### The minimum direct gap of CsGeI2Br (Pmmm) as a function of pressure

For CsGeI2Br (Pmmm), the pressure is sought at which the minimum direct gap equals 1.834 eV within a tolerance of 0.003 eV. The minimum direct gap is calculated with PBEsol using PySCF. Prior to these calculations, the structures had been relaxed with PBE. Calculations are available only at 0, 0.5, 1 and 2 GPa.

The search begins at 0 GPa, where the result is 1.843 eV. A value that is too high at the very edge of the range leaves only one direction open. Accordingly, 1 GPa is tried next, with a result of 1.786 eV. The target lies between the results at 0 GPa and 1 GPa, so the next run is made at 0.5 GPa, between the two. It gives 1.835 eV. This is within the tolerance of the target, and the search ends here.